For ZrTi2Pb3O9 (Cmmm), the pressure is sought at which the mean nearest-neighbour distance comes to 2.092 Å, within 0.001 Å. Each run is a calculation with r2SCAN in VASP 6.6.1. The set of settings at which calculations were possible is limited to 0, 1.5, 3 and 4.5 GPa.

A first run is made at 0 GPa, giving 2.095 Å. At this stage the result is too high. It is known that pressure usually brings the atoms closer together, and the search therefore moves to 1.5 GPa. This setting gives 2.092 Å. The result is therefore within the tolerance, and the search concludes.